Which of the films that contain tantalum had the wanted density of states near the Fermi level

To find which of 11 films that contain tantalum reached a density of states near the Fermi level of 1.125 states/eV per atom, within 0.030 states/eV per atom, candidates were calculated singly with PBEsol in Quantum ESPRESSO. Below are the candidates together with their mean nearest-neighbour distance, as found in earlier calculations.

| candidate | crystal structure | film | mean nearest-neighbour distance (Å) |
|---|---|---|---|
| Ta2W3(010) | Fmmm | 6.8 Å | 2.72 |
| TaNbRu2(100) | P2/m | 13.5 Å | 2.63 |
| TaCrC2(10-10) | R-3m | 4.4 Å | 1.97 |
| Zr2TaC3(10-10) | P-3m1 | 11.2 Å | 2.18 |
| Ta2N(110) | I4_1/amd | 7.7 Å | 2.06 |
| Ta3Mo3As2N4(10-10) | – | 7 Å, As at the surface | 2.21 |
| TaWSi4(010) | Cmmm | 4.0 Å | 2.50 |
| TaMo(100) | Cmmm | 8.0 Å | 2.65 |
| Ta2CN(11-20) | P3m1 | 9.7 Å | 2.02 |
| Ta2W(110) | – | 14 Å, W at the surface | 2.72 |
| HfTaNbC3(010) | Imm2 | 4.5 Å | 2.16 |

For films that contain tantalum, earlier results suggested that a larger mean nearest-neighbour distance usually meant a higher density of states near the Fermi level, so the search followed that lead.

The calculation for Ta2N(110), the first candidate, gave 0.735 states/eV per atom. The value was too low, pointing to a larger mean nearest-neighbour distance. The next candidate, TaWSi4(010) with 2.50 Å, gave 1.010 states/eV per atom. Joining the last two results with a straight line suggested a mean nearest-neighbour distance near 2.68 Å. TaMo(100), at 2.65 Å, was the nearest remaining choice and gave 1.101 states/eV per atom. This was the crystal in question, since its value lay within the tolerance of the target.